Among 15 crystals that contain carbon, the aim was to find one with a mean nearest-neighbour distance of 2.1909 Å, within 0.0100 Å. Each candidate was calculated separately with LDA in SIESTA 5.4.2. The mean atomic mass of each candidate was already known and is listed in the following table.

| candidate | structure | mean atomic mass (u) |
|---|---|---|
| Ti7NbC4 | R3m | 39.67 |
| SnPbC2 | P-4m2 | 87.48 |
| ZrWC2 | P4/mmm | 74.77 |
| TiC | zinc blende | 29.94 |
| Sn3C2 | R3m | 76.03 |
| HfTiNb2C4 | C2/m | 57.53 |
| Mg2C | antifluorite | 20.21 |
| Si3GeSn2C4 | R3m | 44.23 |
| Zr3HfCN3 | Pm-3m | 63.27 |
| NbW2MoC4 | Cmm2 | 75.57 |
| V4Ge3Sn2C3 | P3m1 | 57.93 |
| TiMoCN | R3m | 42.46 |
| Si6Ge3PbC4 | R3m | 45.83 |
| WC3O8 | C2 | 28.99 |
| CO | rock salt | 14.00 |

Earlier results showed a trend for crystals that contain carbon: those with a higher mean atomic mass mostly had a larger mean nearest-neighbour distance. This guided which candidate was tried.

The first calculation was for Si6Ge3PbC4, and the result was 2.0797 Å. Because the result was too low, the search turned to a higher mean atomic mass. HfTiNb2C4, with a mean atomic mass of 57.53 u, gave 2.1945 Å. This was the crystal that was being looked for, so the search ended.